Among 9 crystals of space group P-4m2 that contain oxygen, we look for a static permittivity of 54, within 2. Calculations with PBEsol in VASP handle one candidate at a time.

The following table shows the band gap of each candidate. These values come from earlier calculations.

```
candidate      band gap (eV)
Zr3HfO8                  4.1
Lu2TaNbSi4O16            2.8
TiGeO4                   2.0
ZrHf3O8                  4.3
ZrHfSi2O8                3.4
ZrHfSn2O8                3.2
ZrHfO4                   4.2
ZrHfGe2O8                3.1
ZrSO                     1.3
```

For crystals of space group P-4m2 that contain oxygen, the band gap and the static permittivity tend to rise together. Earlier results show that a larger band gap mostly means a higher static permittivity. The search follows that hint. The first candidate is ZrHfSi2O8. Its static permittivity comes out at 17. That is too low, so the next candidate should have a larger band gap. The choice is ZrHfO4, whose band gap is 4.2 eV. It gives 55. This crystal is the one the search was looking for.